### Searching among crystals that contain lutetium for a chosen density

Which of 12 crystals that contain lutetium has a density of 6.00 g/cm³, within 0.20 g/cm³? Calculations with PET-OMAD-S in UPET are run for one candidate at a time. The table below lists the candidates together with their mean atomic mass, which is already known.

```
candidate	structure	mean atomic mass (u)
LuAlHgC2	P-4m2	85.31
Lu2CdS4	spinel	84.37
Lu2Au2GeSn	P3m1	155.87
LuScIn2N4	P2/m	63.20
Cs3LuBr3Cl3	R3m	91.98
LuTi3H8	Pm-3m	27.22
LuCuIN	P3m1	94.86
LuTlTe2	R-3m	158.64
LaLuRu6Si4	P6/mmm	86.05
Lu2Al3In3	Pmm2	96.92
LuHgSn	half-Heusler	164.76
LuPd2Sn	Heusler	126.63
```

Earlier results for crystals that contain lutetium show that a higher mean atomic mass mostly goes with a higher density. This trend guides the choice of candidates.

Lu2Au2GeSn is calculated first. The result is 12.42 g/cm³. This result is too high. A crystal with a lower mean atomic mass is taken next. This is LuScIn2N4, with a mean atomic mass of 63.20 u, and it gives 8.56 g/cm³. The result is above the target. Moving to a lower mean atomic mass leads to LuTi3H8, whose mean atomic mass is 27.22 u. The calculation gives 5.90 g/cm³. With this result the sought crystal is found. The search is complete.